### Finding the biaxial strain in the (0001) plane that gives Si5Ge (P3m1) a chosen mean nearest-neighbour distance

The task here is to find the biaxial strain in the (0001) plane at which the mean nearest-neighbour distance of Si5Ge (P3m1) comes to 2.3473 Å, within 0.0020 Å. We answer it by calculation with PET-OMAD-S in UPET. We are restricted to the settings -2, -1, 0, +1 and +2 %, since these are the only ones for which calculations can be run.

We begin at 0 % and obtain 2.3615 Å.

The value so far is too high. Since stretching a crystal usually moves its atoms apart, the next setting lies on the side that corrects this, and it is -2 %. It gives 2.3332 Å.

By a linear estimate from the two latest runs the target lies at about -1.0 %, so the next run is made at -1 %, the nearest setting available. It gives 2.3474 Å.

The result meets the target of 2.3473 Å within the tolerance, which ends the search after three runs.